Sought is a crystal among 11 crystals of three elements whose volume per atom lies within 0.8 Å³ of 32.6 Å³. Calculations use PET-MAD-S 1.6 in UPET, one candidate after another.

Each candidate's mean atomic mass is listed here:

| candidate | structure | mean atomic mass (u) |
|---|---|---|
| CdPb2Se3 | P-3m1 | 127 |
| Ga3In2Sb5 | R3m | 105 |
| Ta4C3N | Fmm2 | 97 |
| Zr2CN | Pnma | 52 |
| LiGaS2 | I-42d | 35 |
| VIrSi2 | Pmc2_1 | 75 |
| ZnPb3Te4 | Cmmm | 150 |
| SrTiO3 | R3m | 37 |
| Hf5SnC6 | P-62m | 90 |
| Hf4SiC3 | P6_3/mmc | 97 |
| GaInAs2 | Pmc2_1 | 84 |

For crystals of three elements, earlier results suggest that a higher mean atomic mass mostly comes with a larger volume per atom. The candidates are picked with this in mind.

1. First comes Hf4SiC3. Its volume per atom is 14.0 Å³.
2. The result lies below the target, so ZnPb3Te4, whose mean atomic mass is higher at 150 u, is tried. It gives 32.2 Å³.

Since this result meets the target within the tolerance, this crystal is the answer.